## Selecting among crystals of three elements by mean nearest-neighbour distance

Goal: a mean nearest-neighbour distance of 2.81 Å, within 0.03 Å, among 13 crystals of three elements. Candidates are run singly with r2SCAN+D3(BJ)-ATM+SOC in the unnamed plane-wave code.

Each candidate's mean atomic mass is known in advance:

\begin{tabular}{lr}
\hline
candidate & mean atomic mass (u) \\
\hline
Zr4CN2 (I-4m2) & 57.85 \\
MoSeS (P-6m2) & 68.99 \\
In2GeTe (I-42d) & 107.47 \\
LaAlO3 (cubic perovskite) & 42.78 \\
HgCdTe2 (R3m) & 142.05 \\
Ta2NbN3 (R32) & 82.80 \\
YAuGe (P6\_3mc) & 119.50 \\
GaTlS2 (P-6m2) & 84.56 \\
Sb4Te3Se3 (C2/m) & 110.68 \\
TaNb2N3 (R32) & 68.13 \\
MgHgTe2 (R3m) & 120.02 \\
LuVO4 (I4\_1/amd) & 48.32 \\
LaCuO2 (R-3m) & 58.61 \\
\hline
\end{tabular}

In earlier results for crystals of three elements, the mean atomic mass and the mean nearest-neighbour distance mostly rise together. A candidate with a higher mean atomic mass is therefore expected to have a larger mean nearest-neighbour distance.

Starting with Ta2NbN3, the calculated mean nearest-neighbour distance is 2.22 Å. The result is below target. Next is MgHgTe2, with a higher mean atomic mass of 120.02 u, giving 2.80 Å. This is close enough to 2.81 Å. The crystal sought has been found after two runs.